### A target lattice parameter b for Si2GeN4 (P2_1/m): search over the pressure

For Si2GeN4 (P2_1/m), a lattice parameter b of 2.9312 Å is wanted, within 0.0030 Å. The pressure that gives it is found from PET-OMAD-S calculations in UPET 0.3.1. The runs are limited to 0, 5, 10 and 15 GPa.

The starting point is 0 GPa. There, 2.9671 Å is found.

5 GPa is chosen next. The reason is that the current value is too high and pressure usually shortens the lattice parameters. The run at 5 GPa gives 2.9472 Å.

From a linear estimate, the target is expected near 9.0 GPa. So 10 GPa is used, as the closest setting. The result is 2.9291 Å.

This lies within the tolerance of the target. The search is finished after three runs.